In this example we search 14 crystals of space group R3m for one with an elastic constant C11 of 376.4 GPa, within 10.0 GPa. Each candidate's elastic constant C11 is calculated in turn with PET-MAD-S 1.6+D3(BJ) in UPET. Earlier calculations give the mean nearest-neighbour distance for every candidate, as shown here.

```
candidate,mean nearest-neighbour distance (Å)
Zn2Cd2SeS3,2.4220
Al4TeSe2S,2.4665
ZnHgTeSe,2.5914
BiSbTe3,3.0560
GaCuTeS,2.3401
Y2Sc3Al2N7,2.2153
In4TeSe2S,2.6655
AlIn6As7,2.5847
GaInS2,2.4318
Mo2TeSe2S,2.5236
ZnGeN2,1.8637
Ga4TeSe2S,2.4538
InSbTe2S,2.8908
BiAsTe2Se,2.9117
```

In earlier results for crystals of space group R3m, the mean nearest-neighbour distance and the elastic constant C11 mostly move in opposite directions, with a larger mean nearest-neighbour distance going with a lower elastic constant C11. This tells us which candidate to pick.

The search starts with AlIn6As7, for which we obtain 100.1 GPa. We are below the target, so we go to Y2Sc3Al2N7, whose mean nearest-neighbour distance is smaller at 2.2153 Å. This gives 377.2 GPa. That is close enough to the target of 376.4 GPa, so the search ends with this crystal.